## Crystals of space group Cm: screening by minimum direct gap

Calculations with r2SCAN+rVV10 in the unnamed plane-wave code are used to identify, among 13 crystals of space group Cm, a crystal with a minimum direct gap of 2.43 eV, within 0.20 eV. Candidates are taken one at a time. For each candidate, the volume per atom has been determined in earlier calculations:

```
candidate    volume per atom (Å³)
Ta2PdP3F3                    16.0
LaTa2AlS8                    23.4
MgSn3O4                      15.9
Y2SiGeO7                     13.5
NbVO5                        13.0
Ta2NiP3F3                    16.1
MoSeS                        19.4
LaLuTa2S8                    23.2
W3Te5O                       24.3
La3YO6                       15.5
WMoTe4                       25.9
Ga3In3TeSe5                  28.0
CuCNO                        12.5
```

Previous results for crystals of space group Cm show volume per atom and minimum direct gap varying in opposite directions in most cases, those with a larger volume per atom having a smaller minimum direct gap. This was used to direct the search.

The first candidate is Ga3In3TeSe5, with a calculated minimum direct gap of 0.98 eV. This result is too low, so a crystal with a smaller volume per atom is taken next: LaLuTa2S8, with 23.2 Å³. It gives 0.86 eV. The result for LaLuTa2S8 moved away from the target, contrary to the rule of thumb, so the volume per atom does not alone determine the outcome. The search continues. Since the result is too low, Ta2NiP3F3 is chosen next for its smaller volume per atom of 16.1 Å³. Its calculated value is 0.45 eV. The calculation for Ta2NiP3F3 moved the result away from the target, in contradiction to the rule of thumb. The volume per atom alone does not decide the outcome, and further candidates are calculated. To raise the result, a candidate with a smaller volume per atom is selected: CuCNO (12.5 Å³), giving 2.82 eV. The straight line through the two latest results indicates a volume per atom of about 13.1 Å³. Among those left, NbVO5, at 13.0 Å³, is nearest. It yields 2.32 eV. As the result lies within the tolerance, the search ended with this crystal.